Which pressure gives Si7GeC6 (R3m) the lattice parameter a we want

Goal: find the pressure at which the lattice parameter a of Si7GeC6 (R3m) is 3.0504 Å, give or take 0.0020 Å. The calculations are done with rev-vdW-DF2 in VASP. The available settings are 0, 1.5, 3 and 6 GPa, and no others can be run.

The first run, at 0 GPa, gives 3.0688 Å. We know that pressure usually shortens the lattice parameters. With the current value too high, that points toward 3 GPa, which comes out at 3.0508 Å. That lands within the tolerance, so we are done after two runs.